The search covers 9 crystals of two elements, with the aim of finding a band gap of 1.3 eV (tolerance 0.3 eV). Candidates were calculated one after another with HSE06 in the unnamed code.

The following table lists the known mean atomic mass of each candidate.

| candidate | structure | mean atomic mass (u) |
|---|---|---|
| Mg2Si | antifluorite | 25.6 |
| GaN | rock salt | 41.9 |
| BN | zinc blende | 12.4 |
| SiF4 | I-43m | 20.8 |
| RbBr | P6_3/mmc | 82.7 |
| MoTe2 | P-6m2 | 117.0 |
| AgBr | CsCl type | 93.9 |
| RbBr | CsCl type | 82.7 |
| SiO2 | C2/c | 20.0 |

For crystals of two elements, earlier results indicate that the band gap tends to be smaller when the mean atomic mass is higher. This was used to select the next candidate.

The first candidate is SiF4, with a band gap of 10.3 eV.

The value lies above the target. MoTe2, whose mean atomic mass is higher at 117.0 u, was calculated next and gives 1.6 eV.

This crystal meets the criterion, and the search stops here.